### The lattice parameter c of TaAgS3 (Cmcm) as a function of share of S replaced by P

The question here is which share of S replaced by P gives TaAgS3 (Cmcm) a lattice parameter c of 7.790 Å, within 0.002 Å, and we settled it with PET-OMat-S calculations in UPET. Calculations are available only at 0, 5.56, 8.33 and 16.67 %, so the answer is limited to these settings.

We started at 16.67 %, which gives 7.758 Å. With the first run at an extreme setting giving too low a value, there was only one way to go, and 8.33 % was run next, giving 7.774 Å.

That step went the right way but not far enough, so we moved further to 5.56 %, which gives 7.778 Å. Since the value moved toward the target without reaching it, we went on to 0 %, which yields 7.789 Å. The target, 7.790 Å, is thus reached within the tolerance after four runs, and the search ends.